The aim here is to find which of 10 crystals of three elements has a maximum atomic spin moment of 3.8 μB within 0.2 μB, calculating the maximum atomic spin moment with PBE+U in VASP for one candidate at a time. For each candidate, the volume per atom is already known from previous calculations and is shown below.

```
candidate,structure,volume per atom (Å³)
Cr3AgO6,C2/m,14.36
MnCu2F6,P2_1/c,12.53
Tl4CoO3,C2/c,24.30
EuAu4Si2,P4_2/mmc,19.51
LiEu2Ge2,P4/mbm,27.30
K2Mn3O4,C2/c,16.39
Li2CrF6,P4_2/mnm,10.86
Eu3Pd20Si6,Fm-3m,16.55
BaMn4O6,P-4m2,12.46
Eu5Zn2Ga7,Cmcm,24.07
```

Among crystals of three elements, a larger volume per atom has mostly gone along with a larger maximum atomic spin moment in earlier results, which served as a guide in this search.

1. The search begins with Eu5Zn2Ga7, which gives a maximum atomic spin moment of 6.8 μB.
2. Being too high, the result leads to Cr3AgO6, a candidate with a smaller volume per atom of 14.36 Å³. Its calculation gives 2.9 μB.
3. A straight line through the last two results puts the target at a volume per atom of about 16.60 Å³. Of the candidates left, Eu3Pd20Si6 comes nearest, at 16.55 Å³, and it gives 6.7 μB.
4. Drawing a straight line through the last two points gives a volume per atom of roughly 14.88 Å³ for the target, and the nearest remaining candidate, K2Mn3O4 (16.39 Å³), yields 4.5 μB.

Taken together, the results so far and the rule guiding the search place the sought crystal at a volume per atom between 14.36 Å³ and 16.39 Å³. None of the untried candidates falls in that interval, so the search ends here without a match. The nearest result was that of K2Mn3O4, at 4.5 μB.